## Picking, from crystals of space group P-4m2 that contain antimony, a crystal with a chosen elastic constant C11

We are given 11 crystals of space group P-4m2 that contain antimony and need one with an elastic constant C11 of 91 GPa, to within 2 GPa. Candidates are calculated one by one using PBEsol in VASP.

The volume per atom of each candidate is known from earlier calculations and is listed in the table below.

```
candidate,volume per atom (Å³)
In4Sb3As,33.0
In6SbAs2P3,27.8
LiIn3Sb2Te2,33.5
Ga2SbP,24.1
AlGa3Sb4,28.8
Al2GaIn3Sb6,31.7
In2SbP,29.8
B2SbP,14.5
AlIn3Sb4,33.2
Al2SbP,24.6
Al3InSb4,30.6
```

Among crystals of space group P-4m2 that contain antimony, earlier results show that the elastic constant C11 is mostly lower where the volume per atom is larger. This rule guides the search. A first calculation on Al2SbP returns 123 GPa. To bring the result down, the search picks a crystal with a larger volume per atom: In6SbAs2P3 (27.8 Å³). It gives 99 GPa. From a linear estimate, the target corresponds to a volume per atom near 28.9 Å³. The closest remaining crystal is AlGa3Sb4, at 28.8 Å³, and its result is 99 GPa. Too high, then. Next is In2SbP, whose volume per atom of 29.8 Å³ is larger, and it yields 90 GPa. With this crystal the search ends after four runs.